Calculations with r2SCAN (GPAW) were used to establish which thickness of a film with (010) faces brings the band gap of Al2AsN (Cm) to 1.44 eV, with a tolerance of 0.09 eV. Only the settings 3.6, 5.4, 7.1 and 8.9 Å were accessible in the calculations.

At 7.1 Å, the initial value is 0.92 eV. With the result too low and no direction yet known, a second calculation at 8.9 Å gives 0.88 eV. Since the result moved the wrong way, 5.4 Å is tried next, which lies on the other side and gives 1.47 eV. Since this is within the tolerance, no further runs are needed, and the search is complete after three runs.